## Target ionisation energy: a search among films with (001) faces

This memo tracks a search through 11 films with (001) faces for an ionisation energy of 7.3 eV, within 0.2 eV. Each candidate is run separately with HSEsol in VASP. Before these calculations, the structures were relaxed with a different method, PBE.

The band gap for each candidate is already known from earlier calculations:

<table>
<tr><th>candidate</th><th>crystal structure</th><th>film</th><th>band gap (eV)</th></tr>
<tr><td>Si5Se2O8(001)</td><td>–</td><td>9 Å, Se at the surface</td><td>3.5</td></tr>
<tr><td>MgGeO3(001)</td><td>C2/c</td><td>10.3 Å</td><td>3.7</td></tr>
<tr><td>SiGeO4(001)</td><td>P2_1/c</td><td>4.7 Å</td><td>6.0</td></tr>
<tr><td>SiO2(001)</td><td>P4_12_12</td><td>7.1 Å</td><td>5.2</td></tr>
<tr><td>Ge5Sn(001)</td><td>C2/m</td><td>10.7 Å, H-capped</td><td>1.1</td></tr>
<tr><td>SrO(001)</td><td>–</td><td>13 Å, Sr at the surface</td><td>3.5</td></tr>
<tr><td>Sr3Ca2O5(001)</td><td>–</td><td>13 Å, Ca at the surface</td><td>4.0</td></tr>
<tr><td>ScN(001)</td><td>–</td><td>9 Å, Sc at the surface</td><td>1.0</td></tr>
<tr><td>TiO2(001)</td><td>P4_2/mnm</td><td>7.4 Å</td><td>3.0</td></tr>
<tr><td>ZrTiO4(001)</td><td>P2/c</td><td>10.3 Å</td><td>3.8</td></tr>
<tr><td>YScN2(001)</td><td>–</td><td>9 Å, Y at the surface</td><td>1.0</td></tr>
</table>

Within films with (001) faces, the ionisation energy is mostly higher when the band gap is larger, based on earlier results. We lean on that here.

For the first candidate, TiO2(001), the ionisation energy is 6.7 eV. Too low. Next is Si5Se2O8(001), whose band gap is larger at 3.5 eV, and it gives 7.2 eV. This crystal fits the requirement, which wraps up the search after two runs.